**Which of the crystals of three elements has the wanted mean nearest-neighbour distance**

Which of these 14 crystals of three elements reaches a mean nearest-neighbour distance of 2.0454 Å? A miss of up to 0.0400 Å is allowed. We compute the mean nearest-neighbour distance of one candidate after another, using PBE in VASP. The table below gives the known mean atomic mass of each candidate.

| candidate | structure | mean atomic mass (u) |
|---|---|---|
| Ta2NbAl6 | C222 | 68.5 |
| Ga2In3P5 | I-4m2 | 63.9 |
| Zr3HfN4 | P4/mmm | 63.5 |
| EuNi2As2 | I4/mmm | 83.8 |
| Mn2FeSn | Ama2 | 71.1 |
| Al2CoNi2 | Imm2 | 46.1 |
| TaRuN | P4/nmm | 98.7 |
| ZrHfSe4 | Pmmn | 97.6 |
| ZnSnO3 | R32 | 46.4 |
| Mg2Ga2O5 | P2_1/m | 29.8 |
| Be3CdO4 | Amm2 | 25.4 |
| Al2SiO5 | P-1 | 20.3 |
| BaSrAs | Imm2 | 100.0 |
| PdPtGe2 | P2_1/c | 111.7 |

In crystals of three elements, mean atomic mass and mean nearest-neighbour distance mostly move together. Those with a higher mean atomic mass tend to have a larger mean nearest-neighbour distance. We choose with this in mind. The first candidate is Zr3HfN4. Its mean nearest-neighbour distance comes out at 2.2734 Å. The result is above the target. We move to ZnSnO3, with a lower mean atomic mass of 46.4 u. Its result is 2.0557 Å. The search ends here. This crystal is the one.